# Finding a crystal with a chosen band gap among crystals of four elements

Calculations with PBEsol in ABINIT are used to find, among 10 crystals of four elements, one whose band gap is 1.39 eV within 0.05 eV. Candidates are taken one at a time. The structures used had previously been relaxed with LDA.

The table below gives the known mean atomic mass of each candidate.

```
candidate,mean atomic mass (u)
HgPbSeS (R3m),129.7
BaSrTi2O6 (Fm-3m),41.7
Ba2TaSbO6 (Fm-3m),67.3
Cd4TeSe2S (Pm),95.9
AlGaIn2As4 (Pmm2),78.3
SiGeSn2O8 (C2/m),38.8
TaAlPb2O6 (P4/mmm),71.8
AlGaIn2P4 (Pmm2),56.3
Cs2LiSbI6 (P4/mmm),115.6
Cd4Te2SeS (Pmm2),102.0
```

Among crystals of four elements, a higher mean atomic mass has mostly gone with a smaller band gap in earlier results, and the choice of candidates is guided by this.

First, Ba2TaSbO6 is calculated, giving a band gap of 1.60 eV. The result is above the target, which points to a crystal with a higher mean atomic mass. TaAlPb2O6, whose mean atomic mass is 71.8 u, gives 1.40 eV. Being within the tolerance, this crystal satisfies the search, and no further candidates are examined.